Calculations with CP2K at the LDA level are used to find the biaxial strain in its plane at which GeSnSe2 (single layer) has a film height of 8.169 Å ± 0.006 Å. Runs exist for 0, +1.2, +2.4 and +3.6 % only. Other settings are not covered.

The search starts at 0 %, which gives 8.204 Å. +2.4 % is run second. The first run used an extreme setting and gave too high a value, which leaves only settings on one side. The value for +2.4 % is 8.128 Å. The last two runs, joined by a straight line, give an estimate of +1.1 %. At +1.2 %, the nearest setting available, the result is 8.166 Å. This is within the tolerance, and the search ends.

Table of runs, in the order performed:

| strain (%) | height (Å) |
|---|---|
| 0 | 8.204 |
| 2.4 | 8.128 |
| 1.2 | 8.166 |